We seek, among 14 crystals that contain arsenic, a crystal with a volume per atom of 27.065 Å³ to within 0.600 Å³. Each candidate is calculated in turn with PBEsol, using VASP. The candidates are listed below together with their mean atomic mass, which is known already.

```
candidate            mean atomic mass (u)
Ga2In2SbAsP2 (Cm)                   78.46
Ga2In2SbAs2P (Pmm2)                 83.96
Ga3In3Sb2As4 (Cm)                   91.40
AlIn4As5 (Cm)                       86.09
B3AsP2 (Imm2)                       28.22
GaB5As3P3 (P3m1)                    36.79
Na6Mn2AsPC2O14 (Pm)                 23.14
LaCrAsO (P4/nmm)                    70.46
Ba2Mg4SbAs3 (Cm)                    71.84
Hg2AsI (R3m)                       150.75
MgZnSn2As4 (Aem2)                   78.35
MgCdAs2O7 (C2)                      36.23
Al2B2AsN3 (P3m1)                    24.07
InAu2As2P (P3m1)                   114.93
```

Among crystals that contain arsenic, a higher mean atomic mass has mostly gone together with a larger volume per atom in earlier results. The search makes use of this tendency.

Taking Ga2In2SbAsP2 as the first candidate, we obtain a volume per atom of 25.463 Å³. Being too low, this points towards a higher mean atomic mass. The candidate AlIn4As5, with a mean atomic mass of 86.09 u, gives 27.051 Å³. With this value inside the tolerance, the crystal in question has been found.